## Finding the strain along [1-100] under uniaxial stress that gives TiMoCN (P3m1) a chosen volume per atom

Here the strain along [1-100] under uniaxial stress serves as the setting to be tuned. The goal is a volume per atom of 10.321 Å³ for TiMoCN (P3m1), within 0.006 Å³, as calculated with PBE in VASP. The available runs cover the settings -1, -0.5, 0, +0.5 and +1 %. No other setting can be run.

The first run, at 0 %, gives 10.307 Å³.

The last result was too low. The correction follows from the fact that stretching a crystal usually gives it more volume. The next run was made at +0.5 %. This gave 10.338 Å³. The target of 10.321 Å³ lies between the results for 0 % and +0.5 %. These two settings are neighbours among those available. Neither result lies within the tolerance. The closer of the two is 0 %, with 10.307 Å³. A straight line between the two results reaches the target at about +0.23 %.